Search among 12 crystals of space group P-3m1 for an elastic constant C13 of 75.10 GPa, within 5.00 GPa. Method: PBEsol in the unnamed code, one candidate per run.

The mean nearest-neighbour distance of each candidate is known from earlier calculations:

| candidate | mean nearest-neighbour distance (Å) |
|---|---|
| Ge2SnS3 | 2.713 |
| GaInCu2O4 | 1.895 |
| LaIn2N3 | 2.407 |
| Zr2TaC2N | 2.265 |
| NiAgSn2 | 2.621 |
| Y2InN3 | 2.384 |
| Hf2PC | 2.392 |
| Ba3ZrPb2O9 | 2.276 |
| MgCdTe2 | 2.980 |
| Ti3Ni2 | 2.496 |
| Zr4Al2CN | 2.443 |
| Nb2N3 | 1.846 |

The choice relies on earlier results for crystals of space group P-3m1: where the mean nearest-neighbour distance is larger, the elastic constant C13 is mostly lower. Y2InN3 is calculated first: 92.54 GPa. A candidate with a larger mean nearest-neighbour distance should bring the value down. The next one is Ti3Ni2, whose mean nearest-neighbour distance is 2.496 Å, and it gives 114.58 GPa. Against the rule of thumb, Ti3Ni2 lies further from the target. So mean nearest-neighbour distance does not decide alone. The search goes on. A candidate with a larger mean nearest-neighbour distance should bring the value down. The next one is Ge2SnS3, whose mean nearest-neighbour distance is 2.713 Å, and it gives 49.82 GPa. From a straight line through the last two points, the target corresponds to a mean nearest-neighbour distance of about 2.628 Å. NiAgSn2, at 2.621 Å, comes nearest among those left and yields 72.14 GPa. This crystal matches the target of 75.10 GPa. The search ends after four runs.